# Sc2AlGaO6 (P-6m2) with the biaxial strain in the (0001) plane varied to match a required effective hole mass

Using PBEsol in Quantum ESPRESSO 7.5, we searched for the biaxial strain in the (0001) plane at which the effective hole mass of Sc2AlGaO6 (P-6m2) equalled 1.29 mₑ within 0.01 mₑ. Runs could be carried out only at -3.6, -2.4, -1.2 and 0 %, so the search was restricted to these settings.

At 0 %, the first calculation gave 1.13 mₑ. With the first run at the end of the available range and its result too low, every remaining candidate lay on one side. We took -2.4 % next and obtained 1.25 mₑ.

According to a straight line through the two latest points, the target lay near -3.2 %. A run at -3.6 %, as close to this as possible, gave 1.29 mₑ. This was within the tolerance of the target, and the search ended after three runs.

For reference, the runs were tabulated as follows, in the sequence in which they were performed.

| strain (%) | hole mass (mₑ) |
|---|---|
| 0 | 1.13 |
| -2.4 | 1.25 |
| -3.6 | 1.29 |